### Which share of K replaced by Na gives K3TaNb2O9 (Amm2) the wanted lattice parameter b

We searched for the share of K replaced by Na that gave K3TaNb2O9 (Amm2) a lattice parameter b of 17.1772 Å, within 0.0100 Å. The calculations used MACE-MPA-0+D3(BJ) in MACE 0.3.16. The answer had to come from runs at 0, 33.3, 66.7 and 100 %. Those were the only settings allowed.

The first run was at 100 %. It gave 16.9384 Å. The first run sat at the edge of the available settings, and its value came out too low. That left one side to search. 66.7 % came next and gave 17.0492 Å. A straight line through the last two runs reached the target at about 28 %. The nearest available setting was 33.3 %. It gave 17.0902 Å.

Still short of the target, but in the right direction. We continued to 0 %, which gave 17.1839 Å. The result was close enough to the target of 17.1772 Å. The search ended after four runs. An interpolation between the runs placed exactly 17.1772 Å at about 2.4 %.